**Protocol: selecting one of the films that contain oxygen by its ionisation energy**

Aim: a crystal among 12 films that contain oxygen with an ionisation energy of 8.48 eV, within 0.20 eV. Method: HSE06@PBE in GPAW, one candidate at a time. I took the crystal structures from a previous relaxation with r2SCAN.

Known values of the band gap, from earlier calculations, for each candidate:

```
candidate        crystal structure    film  band gap (eV)
Ag2SO4(010)                   Fddd   5.7 Å            3.1
LaSO(110)                     Cmce  10.7 Å            2.9
SiO2(100)                   rutile  12.6 Å            6.7
ZrO2(110)                 I4_1/amd   7.1 Å            5.2
ZnO(100)                  P4_2/mnm   8.3 Å            2.9
SnSiO4(110)                 C222_1  10.2 Å            4.3
Al2Ga2GeO8(001)               C2/m  22.9 Å            3.4
RbO(100)                      Immm   4.2 Å            2.4
YClO(100)                   P4/nmm   3.9 Å            6.6
AgReO4(001)                 I4_1/a  11.3 Å            3.7
MgZnO2(010)                     Cm   6.5 Å            3.9
LiInO2(110)               I4_1/amd   9.2 Å            3.0
```

Earlier results for films that contain oxygen show that those with a larger band gap mostly have a higher ionisation energy. I use this to guide the choice of the next candidate.

The first candidate is ZnO(100), which gives 7.07 eV. The value is below the target. I move to MgZnO2(010), whose band gap is larger (3.9 eV), and obtain 7.10 eV. Too low. The next candidate has a larger band gap: ZrO2(110) (5.2 eV). The result is 7.11 eV. The last value is too low. I continue with YClO(100), whose band gap of 6.6 eV is larger, and get 8.42 eV. That matches the target of 8.48 eV within the tolerance, and I stop after four runs.